Which of 13 crystals that contain lutetium has a mean nearest-neighbour distance of 2.50 Å, within 0.04 Å? We calculate the mean nearest-neighbour distance for one candidate at a time with PBEsol in GPAW 26.7.0.

As a guide, here is the known mean atomic mass of every candidate.

```
candidate,structure,mean atomic mass (u)
LaLuO3,P2_1/m,72.4
Lu3Si2F,P-4m2,100.0
LuPt3,Cu3Au type,190.1
LuS,wurtzite,103.5
LuPd2Si2,I4/mmm,88.8
LuScAl2O6,I-42m,37.0
LuPt5,P6/mmm,191.7
Lu2AlAs3,P-6m2,100.3
LaLuSc2Se6,P3m1,87.8
LaLuO3,P6_3/mmc,72.4
LaLuO3,Pnma,72.4
LuAlO3,P6_3/mmc,50.0
LuMgHg2,Heusler,150.1
```

For crystals that contain lutetium, earlier results show that a higher mean atomic mass mostly goes with a larger mean nearest-neighbour distance. This guides the choice.

The first calculation, for LaLuO3 (P2_1/m), gives a mean nearest-neighbour distance of 2.24 Å. That is too low. So we take a crystal with a higher mean atomic mass: LuS, at 103.5 u. It gives 2.55 Å. The last two results, joined by a straight line, point to a mean atomic mass of about 98.5 u. Nearest among the remaining crystals is Lu3Si2F, with 100.0 u. Its result is 2.52 Å. This is the crystal we looked for.